This search looks for the pressure that brings the mean nearest-neighbour distance of Sc2Ga2InN5 (R3m) to 2.194 Å, to within 0.001 Å, using r2SCAN in VASP. Runs are available at 0, 1.5, 3 and 6 GPa and at no other settings.

The search begins at 0 GPa, where the result is 2.200 Å. It is known that pressure usually brings the atoms closer together. Since the value found so far is too high, the search shifts accordingly to 3 GPa, where the result is 2.190 Å. Fitting a straight line to the last two points puts the target near 1.8 GPa. At 1.5 GPa, the nearest setting available, the result is 2.195 Å. This is within the tolerance of the target value, so no further runs are needed.